### Target elastic constant C13 in crystals that contain silicon

Task: find which of 11 crystals that contain silicon has an elastic constant C13 of 95.85 GPa, within 4.00 GPa. Elastic constant C13 calculated one candidate at a time with PET-OMat-S in UPET 0.3.1. Candidates with their formation energy, as calculated before:

| candidate | structure | formation energy (eV/atom) |
|---|---|---|
| RuMo3Si4 | P-6m2 | -0.3669 |
| Cr6SiSnB | P-6 | -0.0150 |
| Si3Pb3N8 | P-6 | 0.0941 |
| TaMnSi | P-62m | -0.5823 |
| CoNi2IrSi8 | P4mm | -0.4218 |
| NbVWSi6 | I4mm | -0.3867 |
| Nb8GaNi2Si | P422 | -0.2670 |
| HfAlSiC | R3m | -0.2720 |
| Ni2PtIrSi2 | P3m1 | -0.4779 |
| ScCdSi | P-6m2 | -0.2511 |
| ZrSi2SnC2 | P3m1 | 0.2759 |

For crystals that contain silicon, earlier results give a trend: where the formation energy is higher, the elastic constant C13 is mostly lower. The choice of candidates follows this.

First candidate: ScCdSi. Elastic constant C13: 53.35 GPa.

This is too low, so the next candidate has a lower formation energy: Ni2PtIrSi2, with -0.4779 eV/atom. It gives 127.15 GPa.

From the last two results, linearly, target at formation energy ≈ -0.3817 eV/atom. NbVWSi6 comes closest with -0.3867 eV/atom and gives 98.37 GPa.

NbVWSi6 reaches 98.37 GPa, which meets the target. Three runs in total.